The task is to find a longitudinal speed of sound of 5.4 km/s, within 0.1 km/s, among 10 crystals that contain lutetium. Candidates are calculated one at a time using MACE-MPA-0+D3(BJ) in MACE. The following table gives the known mean atomic mass for all candidates.

| candidate | structure | mean atomic mass (u) |
|---|---|---|
| LuTaSi2O8 | I-4 | 45 |
| Lu4SO5 | C2 | 81 |
| LuYAl2O6 | P-3m1 | 41 |
| Lu2GaInO6 | R3 | 63 |
| Lu2TaNbO8 | P2 | 63 |
| LuAlGa2O6 | R3 | 44 |
| LuYO3 | R3c | 62 |
| LuGaO3 | R3c | 59 |
| LuY3O6 | R3 | 54 |
| Lu2SO2 | Ima2 | 83 |

Among crystals that contain lutetium, a higher mean atomic mass has mostly gone with a lower longitudinal speed of sound in earlier results, and the search uses this as a guide.

First, Lu4SO5: the result is 4.5 km/s. Since the value is below the target, we turn to Lu2GaInO6, with a lower mean atomic mass of 63 u. It returns 5.5 km/s. That meets the target of 5.4 km/s within the tolerance. The search ends here, after two runs.